### Which of the crystals that contain niobium reaches a target density

This brief searches 11 crystals that contain niobium for one whose density is 5.0 g/cm³, to within 0.3 g/cm³. Each candidate is calculated in turn with PBE, using VASP. The known values of the mean atomic mass for all candidates are as follows.

```json
[
  {"candidate": "NaNb3 (P4/mmm)", "mean atomic mass (u)": 75.4},
  {"candidate": "NbCrC3 (P-6m2)", "mean atomic mass (u)": 36.2},
  {"candidate": "KNbO3 (P4mm)", "mean atomic mass (u)": 36.0},
  {"candidate": "Nb2SiO3 (P4mm)", "mean atomic mass (u)": 43.6},
  {"candidate": "NbIn4P3 (P6/mmm)", "mean atomic mass (u)": 80.6},
  {"candidate": "NbB2P3 (P6/mmm)", "mean atomic mass (u)": 34.6},
  {"candidate": "NbInS4 (P4/mmm)", "mean atomic mass (u)": 56.0},
  {"candidate": "NbSnSe4 (P2/c)", "mean atomic mass (u)": 87.9},
  {"candidate": "ZrNb2B4 (Immm)", "mean atomic mass (u)": 45.8},
  {"candidate": "Ta2NbN3 (P6/mmm)", "mean atomic mass (u)": 82.8},
  {"candidate": "NbW2 (rutile)", "mean atomic mass (u)": 153.5}
]
```

Within crystals that contain niobium, those with a higher mean atomic mass have mostly shown a higher density in earlier results, and this guides the search.

First in line is Ta2NbN3, with a calculated value of 11.2 g/cm³. Too high. A lower mean atomic mass should help, so NbB2P3 (34.6 u) comes next and yields 4.9 g/cm³. This crystal meets the target within the tolerance, which ends the search after two runs.